**Search for a target bulk modulus among crystals that contain oxygen**

The search looks among 10 crystals that contain oxygen for one with a bulk modulus of 198.0 GPa, within 5.0 GPa. Candidates are calculated one by one with MACE-MPA-0 in MACE.

Below is the formation energy of each candidate, taken from earlier calculations.

| candidate | structure | formation energy (eV/atom) |
|---|---|---|
| Ba2NbBiO6 | P4/mmm | -2.47 |
| ZrHfNb2O8 | P2/m | -2.99 |
| Na5Ag3O4 | I4/mmm | -0.93 |
| NaTaO2 | P6_3/mmc | -2.24 |
| TiO2 | rutile | -3.18 |
| Al4B2O | Cm | -0.39 |
| Y2ScGaO6 | R3 | -3.18 |
| LiSbO2 | R-3m | -1.40 |
| MgHfAl2O6 | P4/mmm | -2.79 |
| NaLiCu2O4 | P-1 | -1.16 |

The choice among crystals that contain oxygen is guided by earlier results. Within crystals that contain oxygen, a higher formation energy mostly comes with a lower bulk modulus. A first calculation for NaLiCu2O4 yields 68.7 GPa. Too low, so the search moves to a lower formation energy. ZrHfNb2O8, with -2.99 eV/atom, gives 266.6 GPa. Linear estimation places the target at a formation energy near -2.36 eV/atom. Among the candidates left, Ba2NbBiO6 lies nearest, at -2.47 eV/atom, and its result is 105.7 GPa. A straight line through the last two results puts the target at a formation energy of about -2.77 eV/atom. MgHfAl2O6 comes nearest among those left, at -2.79 eV/atom, and gives 198.9 GPa. This is the crystal sought. The search took four runs.